Which of 14 crystals that contain boron has a Young's modulus of 386.4 GPa, within 10.0 GPa? We calculate the Young's modulus for one candidate at a time with LDA in GPAW 26.7.0. From earlier calculations, we have the following values of formation energy for the candidates.

```
candidate    structure  formation energy (eV/atom)
GaCu2BSe4          I-4                       -0.29
BP         zinc blende                       -0.45
B2PN               R3m                       -0.43
InB3P4           I-42m                       -0.11
MgTiB4          P6/mmm                       -0.62
GaBP2            P-4m2                       -0.19
ScB2            P6/mmm                       -0.92
LaB6             Pm-3m                       -0.57
Ti2AlB6           R-3m                       -0.76
AlGa2BP4         P-42m                       -0.31
InB3N4           P-43m                       -0.52
InBPN             P3m1                       -0.29
AlGaBAs3          P3m1                       -0.07
MgB2            P6/mmm                       -0.15
```

Among crystals that contain boron, earlier results indicate that the formation energy and the Young's modulus tend to move in opposite directions. This is used to guide the choice.

The search opens with AlGa2BP4, and its Young's modulus is 157.4 GPa. With the result below the target, we try Ti2AlB6, whose formation energy of -0.76 eV/atom is lower. Its result is 530.8 GPa. A straight line through the last two results puts the target at a formation energy of about -0.59 eV/atom. Of the remaining candidates, LaB6 (-0.57 eV/atom) comes closest, and it gives 344.7 GPa. From a linear estimate based on the last two results, the target lies at a formation energy of about -0.61 eV/atom. Among those left, MgTiB4 is nearest (-0.62 eV/atom) and gives 382.3 GPa. That settles it: this is the crystal the search set out to find.